Which strain along [001] under uniaxial stress gives HfSnO4 (Cmmm) a minimum direct gap of 4.239 eV, to within 0.010 eV? HSE06@PBE runs in GPAW 26.7.0 settle this. Structures had been relaxed with PBEsol before these calculations. Only the settings -2.4, -1.2, 0, +1.2 and +2.4 % are available for runs.

First run: 0 %, giving 4.179 eV. The result falls short of the target. A second run, at −1.2 %, shows the direction and gives 4.236 eV. This matches the target of 4.239 eV within the tolerance, so the search ends after two runs.